I looked for one of 13 crystals of space group Amm2 with a maximum zone-centre phonon frequency without LO shift of 295 cm⁻¹ within 20 cm⁻¹, calculating the candidates one by one with MACE-MPA-0 in MACE.

The mean atomic mass of each candidate, which was already available, is shown in the table that follows.

```
candidate	mean atomic mass (u)
NaLaHf2Se6	99.3
Zr2SiSnO8	38.1
Ta3W2N5	98.1
TiNiSi4	36.5
Li4Ru3MoP4	45.9
AlGa3Sb3As	84.5
ZrNbW2N2	96.6
Al3NiCuRu	50.7
KLaRu2O6	47.6
MnFe3Ni2B6	33.7
Ag2AuSn	132.9
Mn5NiGeSn	65.6
Li4Cu4As3P	44.8
```

For crystals of space group Amm2, previous results suggest that where the mean atomic mass is higher, the maximum zone-centre phonon frequency without LO shift is mostly lower. I let that guide the search.

1. I started with NaLaHf2Se6, which came out at 239 cm⁻¹.
2. Too low, so I moved to a crystal with a lower mean atomic mass, namely AlGa3Sb3As (84.5 u), which gave 285 cm⁻¹.

So this is the crystal in question, and the search ended after two runs.